## Identifying a crystal among crystals of two elements with a required estimated Vickers hardness

This brief records a search among 11 crystals of two elements for an estimated Vickers hardness of 5.74 GPa (tolerance 0.60 GPa). Each candidate is calculated in turn with GPAW at the PW91 level. Previous calculations give the following volumes per atom for the candidates.

| candidate | volume per atom (Å³) |
|---|---|
| AlP (zinc blende) | 20.9 |
| BN (wurtzite) | 5.9 |
| AlAs (zinc blende) | 23.5 |
| AlSb (zinc blende) | 29.9 |
| InN (wurtzite) | 15.9 |
| GaAs (zinc blende) | 23.9 |
| GaP (zinc blende) | 21.2 |
| AlN (wurtzite) | 10.7 |
| InSb (zinc blende) | 36.0 |
| GaSb (zinc blende) | 29.8 |
| BAs (zinc blende) | 13.9 |

In earlier results for crystals of two elements, the volume per atom and the estimated Vickers hardness mostly move in opposite directions, so that a larger volume per atom tends to accompany a lower estimated Vickers hardness. This informs the choice of candidate.

The search starts with BN, and the result is 58.12 GPa. Being too high, the last result points to a larger volume per atom. InSb, with 36.0 Å³, is calculated next and gives 3.04 GPa. The value lies below the target. Moving to a smaller volume per atom, the next choice is AlSb (volume per atom: 29.9 Å³), with the result 4.42 GPa. The straight line through the two most recent results reaches the target near a volume per atom of 24.1 Å³. GaAs, with 23.9 Å³, is the closest candidate left. Its result is 6.03 GPa. Since the value is sufficiently close to the target of 5.74 GPa, this is the crystal that was being looked for. The search required four runs.